Among 10 crystals that contain germanium, the aim is to find one whose band gap is 0.5 eV, within 0.1 eV. Each candidate is calculated in turn with r2SCAN using GPAW. The candidates and their mean nearest-neighbour distance, as found in earlier calculations, are as follows.

```
candidate   structure  mean nearest-neighbour distance (Å)
Si3Ge4Pb           Cm                                2.440
RhGe             Pnma                                2.474
SrNi2Ge2       I4/mmm                                2.540
TiPtSiGe       Pmc2_1                                2.504
Ge2N2O         Cmc2_1                                1.792
HfSiGePbO8        P-1                                1.872
Ge2Sb2Te4S         Cm                                2.702
SiGeN2O            Cc                                1.699
In2SiGeO7          Cm                                1.762
Si3Ge          P2_1/m                                2.369
```

Earlier results for crystals that contain germanium show that those with a larger mean nearest-neighbour distance mostly have a smaller band gap. This guides the choice of the next candidate. The first candidate is Si3Ge4Pb, with a band gap of 0.0 eV. To bring the value up, a crystal with a smaller mean nearest-neighbour distance is chosen: Si3Ge, at 2.369 Å. It gives 0.5 eV. With this result the target is met, and the search among the crystals is complete.